Picking one of the crystals with the Heusler structure by its elastic constant C11

We search 8 crystals with the Heusler structure for one with an elastic constant C11 of 104 GPa, give or take 3 GPa, running PBE in SIESTA for one candidate at a time.

Below, the table gives each candidate with its formation energy from earlier calculations.

```
candidate,formation energy (eV/atom)
NbAlRu2,-0.646
Li2LaIn,-0.331
LuMgZn2,-0.361
Li2LaSn,-0.491
Zn2CdAg,0.009
Li2LaGa,-0.275
Li2LaAl,-0.188
LiAl2Rh,-0.701
```

For crystals with the Heusler structure, earlier results link a higher formation energy to a lower elastic constant C11 in most cases. That guides which candidate comes next.

1. The calculation for NbAlRu2, our first pick, gives 396 GPa.
2. Too high. We pick Zn2CdAg with a higher formation energy of 0.009 eV/atom and obtain 106 GPa.

That matches 104 GPa, and the search ends with this crystal after two runs.